## Adjusting the share of Sb replaced by As to obtain the required lattice parameter c in Al2InB3Sb6 (Cm)

The question addressed here is which share of Sb replaced by As gives Al2InB3Sb6 (Cm) a lattice parameter c of 7.112 Å, to within 0.030 Å. Runs are carried out with PBEsol in the unnamed plane-wave code. The available runs are restricted to 0, 16.7, 50, 83.3 and 100 %.

Starting at 0 % yields 7.226 Å. The first run was made at one end of the range of settings, and its value came out too high. Only settings on one side of it therefore remain, so 16.7 % was run next, giving 7.103 Å. This falls within tolerance, so the search is complete after two runs.